Choice of a crystal with a prescribed linear thermal expansion coefficient at 300 K from crystals of space group R-3m that contain sulfur

I searched 10 crystals of space group R-3m that contain sulfur for a linear thermal expansion coefficient at 300 K of 14.9 ×10⁻⁶/K within 0.2 ×10⁻⁶/K. The linear thermal expansion coefficient at 300 K of each candidate was computed individually with PBEsol in Quantum ESPRESSO.

The shear modulus of each candidate is known from earlier calculations and is listed in the following table.

| candidate | shear modulus (GPa) |
|---|---|
| LiYS2 | 32.57 |
| NaScS2 | 36.41 |
| PbSnS2 | 33.77 |
| CsLaS2 | 21.80 |
| YTlS2 | 29.49 |
| RbLaS2 | 23.05 |
| RbYS2 | 28.83 |
| NaYS2 | 31.82 |
| KLaS2 | 24.06 |
| InTlS2 | 25.37 |

The choice was guided by earlier results for crystals of space group R-3m that contain sulfur, in which a higher shear modulus mostly came with a larger linear thermal expansion coefficient at 300 K. I began with KLaS2, which gave 15.6 ×10⁻⁶/K. The value was too high. RbLaS2 has a lower shear modulus (23.05 GPa) and gave 14.8 ×10⁻⁶/K. Its value matches the target of 14.9 ×10⁻⁶/K within the tolerance, so this is the crystal I was looking for.